Finding the biaxial strain in the (0001) plane that gives ZnGaPS (R3m) a target volume per atom

Search over biaxial strain in the (0001) plane for ZnGaPS (R3m), target volume per atom 20.189 Å³ within 0.020 Å³, using SevenNet-l3i5 in SevenNet. Settings other than -1.5, -1, -0.5 and 0 % cannot be run.

At 0 % the result is 20.625 Å³. The value is too high. Since stretching a crystal usually gives it more volume, the next setting is -0.5 %, which gives 20.481 Å³. By a linear estimate the target lies at about -1.51 %. Next run at -1.5 %, the nearest setting: 20.195 Å³. The target of 20.189 Å³ is met within tolerance, so the search stops here.